Calculations with SCAN+rVV10 in VASP 6.6.1 are used to identify which of 11 crystals of three elements has a mean nearest-neighbour distance of 2.74 Å, to within 0.03 Å. They are done one candidate at a time.

Each candidate's mean atomic mass is available beforehand and is shown in the table.

\begin{tabular}{lr}
\hline
candidate & mean atomic mass (u) \\
\hline
YCuO2 (R-3m) & 46 \\
LaVO4 (I4\_1/amd) & 42 \\
GaAl3As4 (P-43m) & 56 \\
Mo3AsP2 (P-62c) & 71 \\
FeCo2Ni (P2/m) & 58 \\
HfTeSe (C2/m) & 128 \\
BiVO4 (I4\_1/amd) & 54 \\
ScRhTe (half-Heusler) & 92 \\
TiNiSi (P-62m) & 45 \\
LiNbSe3 (R3c) & 67 \\
LiScO2 (I4\_1/amd) & 21 \\
\hline
\end{tabular}

The choice is guided by earlier results for crystals of three elements, which show that those with a higher mean atomic mass mostly have a larger mean nearest-neighbour distance. The calculation for BiVO4, the first candidate, yields 1.83 Å. This is too low, so a crystal with a higher mean atomic mass is chosen next: HfTeSe, with a mean atomic mass of 128 u. It gives 2.73 Å. With this value the target of 2.74 Å is met within the tolerance, and this crystal is taken as the one sought.